We want the density of ScTaO4 (P2/c) to be 6.624 g/cm³, within 0.005 g/cm³, and vary the strain along [001] under uniaxial stress to get there. The calculations use SevenNet-l3i5 in SevenNet. The calculations are limited to -1.5, 0, +1.5 and +3 %, and no other settings are possible.

The first run, at 0 %, gives 6.694 g/cm³. Current value: too high. Because stretching a crystal usually lowers its density, the search moves toward +3 %. Result: 6.621 g/cm³. This is within the tolerance, so the search stops here.